The aim was a density of 5.5 g/cm³ for ZrC (rock salt), to within 0.1 g/cm³, by adjusting the share of Zr replaced by Ti. The calculations used PBE in VASP. Please keep in mind that only 0, 33.3, 66.7 and 100 % can be computed. Intermediate settings are not accessible.

At 33.3 %, the calculation gives 6.1 g/cm³. Too high, but with only one run the direction is unknown. A run at 100 % gave 4.9 g/cm³. Linearly, the target would be reached at about 67 %. The nearest setting available is 66.7 %, and it yields 5.5 g/cm³. This meets the target within the tolerance. The search is complete after three runs.